# Choosing the thickness of a film with (100) faces for a target mean nearest-neighbour distance in FeNi (Pmmn)

For FeNi (Pmmn), we search for the thickness of a film with (100) faces that gives a mean nearest-neighbour distance of 2.408 Å, with a tolerance of 0.002 Å. The calculations use PET-OMat-S in UPET. Runs can only be done at the following settings: 3.8, 5, 6.3 and 7.5 Å.

Starting at 3.8 Å, we obtain 2.369 Å. The first run used the setting at one end of the range, and its result was too low. That leaves only the settings on one side, so the next run uses 5 Å, which gives 2.398 Å.

We moved in the right direction but are not there yet. The next run, further on at 6.3 Å, gives 2.407 Å. This is within the tolerance of the target, so the search stops here.

To keep track of what was done, the runs are summarised here in the order they were made.

```
thickness (Å)  mean nearest-neighbour distance (Å)
3.8                                          2.369
5                                            2.398
6.3                                          2.407
```